Finding a target maximum atomic spin moment among crystals that contain samarium

Which of 13 crystals that contain samarium has a maximum atomic spin moment of 5.47 μB, within 0.02 μB? I calculate the maximum atomic spin moment with PBEsol in VASP 6.6.1, one candidate at a time. Before starting, I list the density of states near the Fermi level of the candidates, which earlier calculations have already provided.

```
candidate                 DOS within 0.2 eV of the Fermi level (states/eV per atom)
LaSm (CsCl type)                                                                5.3
SmCoSbF (P4/nmm)                                                                2.6
SmCo2Ge2 (I4/mmm)                                                               2.0
Sm2TeS2 (P-3m1)                                                                 3.1
Sm2O3 (P-3m1)                                                                   2.5
SmNi2Si3 (P6/mmm)                                                               1.6
Sm2CuO4 (I4/mmm)                                                                1.6
SmBiTe (P4/nmm)                                                                 3.3
RbSmS2 (R-3m)                                                                   2.0
SmVO3 (cubic perovskite)                                                        2.0
SmFeNiSn2 (I-4m2)                                                               2.6
SmCoAsF (P4/nmm)                                                                2.4
SmCdPd (P-62m)                                                                  3.7
```

I choose the candidates using a trend from earlier results: among crystals that contain samarium, the maximum atomic spin moment is mostly larger where the density of states near the Fermi level is higher.

Starting with SmVO3, I find 5.40 μB. This is too low, so I take a crystal with a higher density of states near the Fermi level next: SmCoAsF, whose density of states near the Fermi level is 2.4 states/eV per atom. It gives 5.42 μB. I draw a straight line through the last two points and read off a density of states near the Fermi level of about 3.4 states/eV per atom. Among those left, SmBiTe (3.3 states/eV per atom) is nearest, and I get 5.37 μB. With SmBiTe I am further from the target than before, against the rule of thumb. Density of states near the Fermi level is not all that matters here, and I keep searching. Since the value is too low, I move to SmCdPd, whose density of states near the Fermi level is higher at 3.7 states/eV per atom. The result is 5.46 μB. That fits 5.47 μB within the tolerance, and the search ends after four runs.